## Screening crystals that contain indium for a chosen Debye temperature

The question is which of 10 crystals that contain indium has a Debye temperature of 181 K. A tolerance of 10 K is allowed. Each candidate is calculated one at a time with optB88-vdW in SIESTA 5.4.2.

We already know the mean atomic mass of every candidate. The table lists these values.

```
candidate,structure,mean atomic mass (u)
In4Sb3P,P-43m,106.9
InP,zinc blende,72.9
InSb,zinc blende,118.3
Y2InN3,P-3m1,55.8
GaInSb2,P-4m2,107.0
GaInAs2,P-4m2,83.6
InAlN2,P-4m2,42.5
AlIn3N4,P-43m,53.4
LaIn,CsCl type,126.9
InF3,R-3c,43.0
```

We limit the rule to crystals that contain indium. For these, earlier results show that a higher mean atomic mass mostly means a lower Debye temperature. The next candidate is chosen accordingly. We start with GaInSb2. The result is 205 K. This is too high. So a crystal with a higher mean atomic mass comes next. That is InSb, with a mean atomic mass of 118.3 u. It gives 184 K. Target reached: InSb gives 184 K. In total, two runs were made.